The question here is which strain along [0001] under uniaxial stress gives Zn3AlInO6 (R3m) a mean nearest-neighbour distance of 1.9589 Å, within 0.0010 Å, and we settled it with PBEsol calculations in VASP. Calculations are available only at -1, 0, +1 and +2 %, so the answer is limited to these settings.

We started at 0 %, which gives 1.9530 Å. Given that stretching a crystal usually moves its atoms apart, a value that is too low points toward +1 %, and the run there gave 1.9593 Å. With this the target of 1.9589 Å is met within the tolerance, and the search is complete.